To find a crystal with a density of 7.3 g/cm³, within 0.2 g/cm³, among 13 crystals that contain nickel, we calculate the density of the candidates one by one, with PBEsol in Quantum ESPRESSO. For every candidate we already have the mean atomic mass, and the table gives it.

```
candidate       structure  mean atomic mass (u)
Al2NiCu              P2/m                  44.1
Ni2SeO             P4/mmm                  53.1
CoNi2Cu             P-6m2                  60.0
LaNi5              P6/mmm                  72.1
NiRu2            fluorite                  86.9
Ni2CuSn             F-43m                  74.9
Al5Ni2CuRu2          P2/m                  51.8
Al6CoNi3             P3m1                  39.7
NiAu3          Cu3Au type                 162.4
NiSiGe       half-Heusler                  53.1
Ti4Ni4Si3Ge            Pm                  48.6
Fe2Ni2N              Cmmm                  48.6
MnFe3NiPd              Pm                  64.6
```

Among crystals that contain nickel, a higher mean atomic mass has mostly gone with a higher density in earlier results. We use this to decide which candidate to try. For Ti4Ni4Si3Ge, the first candidate, the density is 6.2 g/cm³. Too low. The next candidate, CoNi2Cu, has a higher mean atomic mass of 60.0 u and gives 9.4 g/cm³. We are above the target, so we move to a lower mean atomic mass and take Al5Ni2CuRu2 (51.8 u). The result is 6.9 g/cm³. The value falls short, so we go to Ni2SeO, whose mean atomic mass of 53.1 u is higher. We obtain 7.3 g/cm³. So this is the crystal in question, and no further candidates need to be checked.